The task: find the biaxial strain in the (001) plane at which Na2AlInSi4O12 (C2) has a mean nearest-neighbour distance of 1.724 Å, to within 0.001 Å. Each run is a PET-MAD-S 1.6 calculation in UPET. The choice is limited to -1.2, 0, +1.2 and +2.4 %, the only settings at which runs can be made.

Start with +1.2 %: the result is 1.732 Å. So far the result is too high. We know that stretching a crystal usually moves its atoms apart, so we move to -1.2 % and get 1.724 Å. The result is within the tolerance, so no more runs are needed. The search took two runs.